**Picking from crystals that contain antimony by effective hole mass**

Target effective hole mass: 0.995 mₑ, within 0.030 mₑ. Candidates: 9 crystals that contain antimony. Calculated one by one, PBE, CP2K. Structures were relaxed beforehand with a different method, r2SCAN.

Earlier calculations give the band gap of each candidate. They are listed below.

| candidate | band gap (eV) |
|---|---|
| Al7Ga2InSb6As4 (Pm) | 0.35 |
| GaAlSb2 (Cm) | 0.59 |
| FeSbO3 (R3m) | 1.00 |
| KSbS2 (C2/c) | 1.56 |
| AgSbSeS (R3m) | 0.80 |
| Y2Mg3Sb4 (P-43m) | 1.04 |
| Al4Sb3As (Amm2) | 0.48 |
| TlSbO3 (R-3) | 2.49 |
| Al3Sb2As (Cc) | 1.21 |

Among crystals that contain antimony, earlier results link a larger band gap to a larger effective hole mass in most cases. The choice follows this.

1. First calculation, Al4Sb3As: 0.195 mₑ.
2. This is below the target, so a crystal with a larger band gap is next: KSbS2, with 1.56 eV. It gives 0.974 mₑ.

The crystal we looked for is found. The search ends.